Finding a target maximum zone-centre phonon frequency without LO shift among crystals that contain iridium

This search looked among 14 crystals that contain iridium for one with a maximum zone-centre phonon frequency without LO shift of 291 cm⁻¹, within 20 cm⁻¹. Candidates were calculated one after another using SevenNet-0 in SevenNet. Each candidate's mean atomic mass was known beforehand, as listed here.

```
candidate           mean atomic mass (u)
Ta2CuIr (I4/mmm)                     154
NiIrRuSi6 (I4mm)                      58
Mn2FeIr (Heusler)                     89
PtIrO4 (P-42_1m)                      75
NiPd2IrGe2 (P-4m2)                   102
HfNbIr6 (Fm-3m)                      178
Li2IrReO6 (R3)                        49
Ir4Si3Ge (R3)                        116
Co3Ni3Ir (R3m)                        78
IrRu2MoO8 (Pmmm)                      52
Co3IrSi3Ge (Pm)                       66
NiPtIrRu (Pmmm)                      137
CuIr (WC type)                       128
IrSb3 (Im-3)                         139
```

Candidates were chosen using a trend seen in earlier results for crystals that contain iridium, where a higher mean atomic mass mostly came with a lower maximum zone-centre phonon frequency without LO shift.

1. The first calculation, for Co3IrSi3Ge, gave a maximum zone-centre phonon frequency without LO shift of 410 cm⁻¹.
2. This was too high, so a crystal with a higher mean atomic mass came next: Mn2FeIr, with a mean atomic mass of 89 u. It gave 206 cm⁻¹.
3. From the last two results, a straight line pointed to a mean atomic mass of about 79 u. The remaining crystal closest to this was Co3Ni3Ir, with 78 u. Its result was 301 cm⁻¹.

The search ended here, since this crystal was the one being looked for.